Finding a crystal with a target minimum direct gap among crystals that contain aluminium

This search goes through 13 crystals that contain aluminium to find one whose minimum direct gap is 1.446 eV, within 0.200 eV. Candidates are run one at a time with r2SCAN in VASP. We did not relax the structures with the same method: that step was done with PBEsol. Each candidate's mean atomic mass is known in advance. The values are:

```
candidate           structure  mean atomic mass (u)
AlSb                 wurtzite                  74.4
ScAlGa2Se6                 R3                  68.5
LaAlO3       cubic perovskite                  42.8
LiNbAlSbO6                 Pm                  34.5
YAlInN3                  P3m1                  45.5
ScAl2BiO6                  R3                  40.4
Al4As3P                   R3m                  45.5
AlGa4N5                  R-3m                  37.6
AlPO4                    P2_1                  20.3
Al5InSb4As2                Cm                  73.9
ScAlO3                   C2/m                  24.0
AlGaAg2O4                  Pc                  47.1
Sc2Al3BN6                  Cm                  22.1
```

For crystals that contain aluminium, earlier results suggest that the minimum direct gap is mostly smaller when the mean atomic mass is higher. The choice of candidates follows this trend.

1. The search begins with ScAlO3, whose minimum direct gap is 5.059 eV.
2. That is too high, so the next candidate has a higher mean atomic mass: ScAlGa2Se6, with 68.5 u. It gives 1.333 eV.

Its result is within the tolerance, so the search stops here with this crystal as the answer.